Screening crystals that contain gallium for a target minimum direct gap

The search covers 10 crystals that contain gallium. The target is a minimum direct gap of 2.550 eV with a tolerance of 0.100 eV, and each candidate is calculated singly with r2SCAN in VASP.

The candidates and their known mean atomic masses are listed below.

| candidate | structure | mean atomic mass (u) |
|---|---|---|
| GaInAs2 | Aem2 | 83.60 |
| GaP | P4_2/mnm | 50.35 |
| ScAl2Ga3N6 | P-4m2 | 32.68 |
| Al3GaAs2P2 | Pm | 45.31 |
| Li3Al2GaO6 | C2/m | 20.04 |
| ScV2GaO8 | P-1 | 28.71 |
| Ga4SbAs3 | Cm | 78.18 |
| Sc2GaN3 | Immm | 33.61 |
| YScGa2N4 | Cm | 41.17 |
| Al2Ga3N5 | R3m | 33.32 |

In crystals that contain gallium, the minimum direct gap and the mean atomic mass have mostly varied in opposite directions in earlier results. The search relies on this tendency when choosing candidates. The calculation begins with Al3GaAs2P2 and yields 1.787 eV. This result is too low. A crystal with a lower mean atomic mass is taken next. This is Sc2GaN3, with a mean atomic mass of 33.61 u, and it gives 2.104 eV. Too low a value calls for a lower mean atomic mass. The candidate ScV2GaO8, with 28.71 u, is calculated next and gives 2.486 eV. It meets the target of 2.550 eV within the tolerance. The search ends after three runs.